The task is to find, among 11 films with (11-20) faces that contain germanium, a crystal with a density of states near the Fermi level of 0.624 states/eV per atom, give or take 0.020 states/eV per atom. Calculations with PBEsol, carried out in Quantum ESPRESSO, are made for one candidate after another.

Before the search begins, it helps to recall the mean nearest-neighbour distance of each candidate, which earlier calculations have already provided. These values are given in the following table.

| candidate | crystal structure | film | mean nearest-neighbour distance (Å) |
|---|---|---|---|
| CoNiSi2Ge2(11-20) | R-3m | 5.8 Å | 2.3173 |
| SiGe2Pb(11-20) | P3m1 | 4.1 Å | 2.4410 |
| SnGeSiC(11-20) | P3m1 | 5.6 Å | 2.0447 |
| Si3Ge5C2(11-20) | R3m | 5.4 Å | 2.1048 |
| VGe2Sb(11-20) | R3m | 5.4 Å | 2.5074 |
| Ni2Ge(11-20) | P6_3/mmc | 6.0 Å | 2.3834 |
| HgGeSb2(11-20) | R3m | 6.7 Å | 2.6499 |
| Si5GeC2(11-20) | R3m | 8.2 Å | 2.0711 |
| TiTaSiGe(11-20) | – | 7 Å, Ge at the surface | 2.4968 |
| Si2GeC(11-20) | P3m1 | 5.1 Å | 1.9884 |
| GePb2C(11-20) | R3m | 6.1 Å | 2.1826 |

Since earlier results for films with (11-20) faces that contain germanium show that a larger mean nearest-neighbour distance mostly goes with a higher density of states near the Fermi level, the mean nearest-neighbour distance of each candidate serves as a guide in choosing which one to try.

Taking GePb2C(11-20) first, we obtain 0.326 states/eV per atom.

Being below the target, the result points toward a larger mean nearest-neighbour distance, so we calculate TiTaSiGe(11-20) (2.4968 Å) and find 0.806 states/eV per atom.

The linear estimate based on the two most recent results is a mean nearest-neighbour distance of about 2.3777 Å. Ni2Ge(11-20) comes closest among the remaining crystals, at 2.3834 Å, and gives 0.712 states/eV per atom.

From the last two points, a straight line reaches the target at a mean nearest-neighbour distance of about 2.2772 Å. We therefore calculate CoNiSi2Ge2(11-20), whose mean nearest-neighbour distance of 2.3173 Å is closest, and obtain 0.637 states/eV per atom.

With that, the search is over, since this crystal matches the target within the tolerance after four runs.